**Screening films that contain zirconium by their minimum direct gap**

Out of 10 films that contain zirconium, we look for a crystal whose minimum direct gap comes to 4.55 eV, allowing 0.10 eV. Its minimum direct gap is computed candidate by candidate with r2SCAN in VASP. Before the search begins, it helps to recall the mean nearest-neighbour distance of each candidate, which earlier calculations have already provided. These values are given in the following table.

| candidate | crystal structure | film | mean nearest-neighbour distance (Å) |
|---|---|---|---|
| ZrBN2Cl(100) | I-4m2 | 7.8 Å | 1.7333 |
| ZrTiO4(001) | C2/m | 14.4 Å | 1.9278 |
| ZrSeO(100) | P4/nmm | 9.1 Å | 2.3576 |
| Cs2ZrI6(111) | Fm-3m | 13.3 Å | 3.1394 |
| ZrHfO4(010) | Pc | 10.5 Å | 2.0092 |
| ZrSe2(100) | Pca2_1 | 10.0 Å | 2.5907 |
| Sr2ZrTiO6(100) | I4/m | 5.6 Å | 2.0157 |
| CaZrNi2Sb2(11-20) | R3m | 6.5 Å | 2.5722 |
| ZrGeO4(001) | I4_1/a | 7.9 Å | 1.8327 |
| ZrO2(110) | I4_1/amd | 4.2 Å | 1.9734 |

Since earlier results for films that contain zirconium show that a larger mean nearest-neighbour distance mostly goes with a smaller minimum direct gap, the mean nearest-neighbour distance of each candidate serves as a guide in choosing which one to try.

Our first calculation is for Sr2ZrTiO6(100), and it returns a minimum direct gap of 4.07 eV. Because the last value is too low, the next candidate should have a smaller mean nearest-neighbour distance. ZrGeO4(001), at 1.8327 Å, is chosen and yields 4.50 eV. This crystal is therefore the one the search was looking for.